**Sifting through crystals of three elements for a given effective electron mass**

Which of 9 crystals of three elements has an effective electron mass of 0.417 mₑ, within 0.020 mₑ? Calculations with WC in SIESTA, one candidate at a time, can find out. The atoms sit where a prior relaxation with r2SCAN placed them.

Each candidate's minimum direct gap has been calculated before, and the values are listed below.

```
candidate  structure  minimum direct gap (eV)
Mg4TeSe3        P3m1                    1.685
Ga5As3P2        Imm2                    1.003
YGa3N4            Cm                    1.670
Na3InF6        Fm-3m                    4.927
SiPbO3          Amm2                    1.308
Ga3AlN4           Cm                    2.470
Sc2BN3          P3m1                    2.190
Na2GeO3       Cmc2_1                    3.429
Si5GeN8           Cc                    4.338
```

Among crystals of three elements, a larger minimum direct gap has mostly gone together with a larger effective electron mass in earlier results, and that pattern guides the search.

The first candidate is Si5GeN8, and its effective electron mass comes out as 0.685 mₑ. Since the value is above the target, Sc2BN3 follows, its minimum direct gap of 2.190 eV being smaller. It returns 0.294 mₑ. Going by a straight line through the last two results, the target should sit at a minimum direct gap of about 2.866 eV. Next comes Ga3AlN4 (2.470 eV), giving 0.205 mₑ. That result for Ga3AlN4 does not fit the rule of thumb, showing that more than minimum direct gap is at play. More candidates remain to be tried. To bring the value up, a crystal with a larger minimum direct gap is chosen: Na2GeO3, at 3.429 eV. It gives 0.425 mₑ. This is the crystal the search was looking for, found after four runs.